The question addressed here is at which pressure the density of NaBr (rock salt) reaches 3.697 g/cm³, within 0.030 g/cm³, and it is answered by PBE+D4 calculations in CP2K. Calculations are available only at 0, 2, 4 and 6 GPa, so the answer can be given only in terms of these settings.

The first run, at 0 GPa, gives 3.235 g/cm³.

It is established that pressure raises the density. As the value found up to this point is too low, the search continued at 2 GPa, where the calculation gave 3.495 g/cm³.

From a straight line through the last two results, the target should be reached at about 3.6 GPa, and the run at the nearest available setting, 4 GPa, yields 3.703 g/cm³.

This lies within the tolerance of the target, and the search therefore ends here.